For Sn2Pb2TeSeS2 (Pmm2), the biaxial strain in the (001) plane was sought at which the volume per atom equalled 30.5 Å³ to within 0.1 Å³. All runs used PBE in VASP 6.6.1. Runs were restricted to 0, +1, +2 and +3 %.

A first calculation at 0 % returned 30.1 Å³. Because stretching a crystal usually gives it more volume, and because the value so far was too low, the search continued with +2 %. This run gave 30.8 Å³. A straight-line estimate through the last two results gave roughly +1.1 %. Rounded to the nearest available setting, +1 %, this yielded 30.4 Å³. With 30.4 Å³ at +1 %, the target was reached. The search was closed after three runs.